The biaxial strain in the (0001) plane is sought at which Hf2WMo2C5 (R-3m) has a mean nearest-neighbour distance of 2.200 Å, within 0.001 Å, using calculations with PET-OMat-S in UPET. Runs could be performed at -3, -2, -1 and 0 % and at no other settings.

The search starts at 0 %, which gives 2.218 Å.

Since stretching a crystal usually moves its atoms apart and the present value is too high, -2 % is the natural next setting. It yields 2.200 Å.

This lies within the tolerance, and the search ends after two runs.